Target: strain normal to the plane of MnFePd6 (P4/mmm) equal to 1.5 %, tolerance 0.2 %. Variable: biaxial strain in the (001) plane. Method: PBEsol. Program: VASP 6.6.1. Runs are available only at the following settings: -1.5, -0.75, +0.75 and +1.5 %.

Run 1, at -1.5 %: 1.9 %. The current result is too high. It is known that a crystal that is stretched in a plane usually gets thinner across it. Accordingly, +0.75 % is chosen next. Result: -0.9 %. With the target between the values at -1.5 % and +0.75 %, the setting -0.75 % is tried. It gives 1.0 %. The search ends without a setting that satisfies the tolerance. Adjacent settings -1.5 % and -0.75 % bracket the target of 1.5 %, but both miss it by more than the tolerance. -1.5 % comes closest, with 1.9 %. By linear interpolation, the target would be reached at about -1.17 %.